Search for a target minimum direct gap among crystals that contain boron

Calculations with PBE in VASP 6.6.1, made for one candidate at a time, are used to identify which of 12 crystals that contain boron has a minimum direct gap of 1.3 eV, within 0.2 eV.

Earlier calculations give the formation energy of each candidate, as listed below.

```json
[
  {"candidate": "B4P3N", "structure": "R3m", "formation energy (eV/atom)": -0.27},
  {"candidate": "Al3GaB2As6", "structure": "Cm", "formation energy (eV/atom)": -0.15},
  {"candidate": "AlBP2", "structure": "P3m1", "formation energy (eV/atom)": -0.22},
  {"candidate": "RbBF4", "structure": "P4/mbm", "formation energy (eV/atom)": -2.39},
  {"candidate": "MgTiB2O6", "structure": "R-3", "formation energy (eV/atom)": -2.69},
  {"candidate": "In2B3P2N3", "structure": "Cm", "formation energy (eV/atom)": -0.04},
  {"candidate": "B3AsPN", "structure": "P3m1", "formation energy (eV/atom)": -0.01},
  {"candidate": "RbZn2BBr2O3", "structure": "R32", "formation energy (eV/atom)": -1.79},
  {"candidate": "Mg3B2S6", "structure": "Pnnm", "formation energy (eV/atom)": -0.93},
  {"candidate": "LuScB2O6", "structure": "R-3", "formation energy (eV/atom)": -3.05},
  {"candidate": "GaBO3", "structure": "R-3c", "formation energy (eV/atom)": -2.11},
  {"candidate": "Sc2InBN4", "structure": "P2/m", "formation energy (eV/atom)": -0.81}
]
```

Previous results show a trend within crystals that contain boron: a higher formation energy mostly goes with a smaller minimum direct gap. The search uses this to choose.

1. Calculation begins with Mg3B2S6, which gives 2.0 eV.
2. Too high a result leads to AlBP2, a candidate with a higher formation energy (−0.22 eV/atom). The calculation gives 1.2 eV.

Since its value falls within the tolerance, this crystal is the one sought.